The task is to find the biaxial strain in the (0001) plane at which AuPd (R-3m) has a mean nearest-neighbour distance of 2.813 Å, within 0.001 Å. The runs use EAM in LAMMPS 22 Jul 2025. Only the following settings are available: 0, +0.75, +1.5 and +2.25 %.

Run one is made at +2.25 % and gives 2.789 Å. Result of the first run: too low, at an extreme setting. That leaves the settings on one side only. Next: +0.75 %, which gives 2.804 Å. Next comes 0 %, the available setting nearest to -0.15 %, where a straight line through the last two runs reaches the target. It gives 2.813 Å. At 0 % the result is 2.813 Å, which meets the target of 2.813 Å. That took three runs in all.